### Density across crystals of three elements: finding a match to the target

Here 15 crystals of three elements are screened for a density of 4.500 g/cm³, with a tolerance of 0.100 g/cm³, by calculating one candidate after the other with Stillinger-Weber in LAMMPS. Each candidate comes with a known mean atomic mass, listed here.

| candidate | structure | mean atomic mass (u) |
|---|---|---|
| ZnHgSe2 | Cm | 106.0 |
| Cd2TeS | Pmn2_1 | 96.1 |
| Cd2SeS | Pmc2_1 | 84.0 |
| Hg4Te3Se | P-4m2 | 158.0 |
| Zn4TeS3 | Cm | 60.7 |
| Zn3CdTe4 | P6_3mc | 102.4 |
| CdHg4S5 | Imm2 | 107.5 |
| Cd3HgTe4 | P-4m2 | 131.0 |
| ZnCd6S7 | Cm | 68.9 |
| ZnCd7S8 | Cm | 69.3 |
| Zn4SeS3 | Pmm2 | 54.6 |
| Cd5Te4Se | I-4m2 | 115.1 |
| CdHgS2 | P-4m2 | 94.3 |
| ZnCd3Se4 | P-43m | 89.8 |
| ZnCd2Se3 | I2_12_12_1 | 87.9 |

For crystals of three elements, earlier results show that the density is mostly higher where the mean atomic mass is higher, so the search follows that trend.

CdHg4S5 was calculated first and gives a density of 7.121 g/cm³.

As the result lies above the target, the search continues with Zn4SeS3, where the mean atomic mass is lower at 54.6 u, and obtains 4.378 g/cm³.

A linear estimate from the last two results points to a mean atomic mass of roughly 57.0 u. The nearest remaining crystal is Zn4TeS3 (60.7 u), and its result is 4.538 g/cm³.

That matches the target of 4.500 g/cm³, and the search ends after three runs.